There are 14 point defects in crystals that contain nitrogen to choose from. We want one whose substitution energy is 6.191 eV, within 0.300 eV, and we calculate one candidate at a time with SevenNet-0 in SevenNet 0.13.0.

For every candidate, the change in volume per atom is already known from earlier calculations. Here they are.

```
candidate   crystal structure                      defect  change in volume (%)
Hf5C2N3                  R-3m  Se-doped, cell of 30 atoms                 4.240
Ge3N4                  P6_3/m   C-doped, cell of 28 atoms                 1.172
InN                  wurtzite  Cd-doped, cell of 36 atoms                 0.828
ScInN2                   P2/m   C-doped, cell of 24 atoms                 0.673
Y2Sc3N5                  C2/m   O-doped, cell of 30 atoms                −0.216
ZrHf3N4                P4/mmm   B-doped, cell of 32 atoms                 1.401
WN                   P6_3/mmc  Ta-doped, cell of 32 atoms                 0.172
Zr2Ti2CN3                R-3m   H-doped, cell of 32 atoms                −0.040
Hf3Ti3N4O6               Amm2   P-doped, cell of 48 atoms                 1.493
Zr3CN2                   C2/m   P-doped, cell of 24 atoms                 3.161
TaNb5N6                  Pmm2   O-doped, cell of 24 atoms                −0.076
Si2N2O                 Cmc2_1  Bi-doped, cell of 30 atoms                 4.753
Ga5InN6                  P3m1   C-doped, cell of 36 atoms                 0.572
Mg2AlIN2                I-4m2  Li-doped, cell of 30 atoms                −1.131
```

A trend from earlier results guides the choice. Among point defects in crystals that contain nitrogen, those whose change in volume per atom is larger mostly have a substitution energy that is higher.

Our first calculation is for Li-doped Mg2AlIN2. The substitution energy is 1.384 eV.

Too low. To bring the value up, we move to a larger change in volume per atom. The next candidate is B-doped ZrHf3N4 with 1.401 %, and it gives 1.605 eV.

That is too low, so next we pick a crystal with a larger change in volume per atom: Se-doped Hf5C2N3, at 4.240 %. It gives 3.179 eV.

The value is below the target. We therefore choose Bi-doped Si2N2O, which has a larger change in volume per atom of 4.753 %, and obtain 6.410 eV.

That is close enough to 6.191 eV, and the search ends with this crystal.